There are 14 crystals of space group I-4 that contain oxygen to choose from. We want a mean nearest-neighbour distance of 1.8987 Å, with a tolerance of 0.0100 Å. UPET 0.3.1 computes one candidate at a time with PET-MAD-S 1.6.

The following table shows the mean atomic mass for each candidate. These values are known in advance.

| candidate | mean atomic mass (u) |
|---|---|
| CsLiMoO4 | 42.8 |
| SiPbO4 | 49.9 |
| SrCaWMoO8 | 44.6 |
| BaCdW2O8 | 62.1 |
| SiGeO4 | 27.5 |
| NaLiB2O4 | 14.4 |
| Cd4SiSnO8 | 51.7 |
| GaPO4 | 27.4 |
| LiLaW2O8 | 53.5 |
| Zr2SiGeO8 | 34.3 |
| YV2InO8 | 36.1 |
| BeSO4 | 17.5 |
| ZrHfSiGeO8 | 41.5 |
| ZnSO4 | 26.9 |

Among crystals of space group I-4 that contain oxygen, a higher mean atomic mass mostly goes with a larger mean nearest-neighbour distance. Earlier results show this. We use it to pick the next candidate.

We start with ZnSO4. The result is 1.5566 Å. Too low. The next candidate needs a higher mean atomic mass. We take LiLaW2O8, at 53.5 u. The result is 1.8985 Å. The result meets 1.8987 Å. So this crystal is the answer.